Target: a density of 11.99 g/cm³ ± 0.02 g/cm³ for TiTa2Nb2Ru5 (P4/mmm). Setting varied: pressure. Method: PBE in VASP. Runs are available only at 0, 2.5, 5 and 7.5 GPa.

The first run, at 0 GPa, gives 11.62 g/cm³. The last result is too low. Given that pressure raises the density, the search continues with 2.5 GPa. The result there is 11.74 g/cm³. From the last two runs, a straight line places the target at roughly 7.7 GPa, so the nearest available setting, 7.5 GPa, is run next and gives 11.98 g/cm³. The search is complete after three runs, since this value is within the tolerance.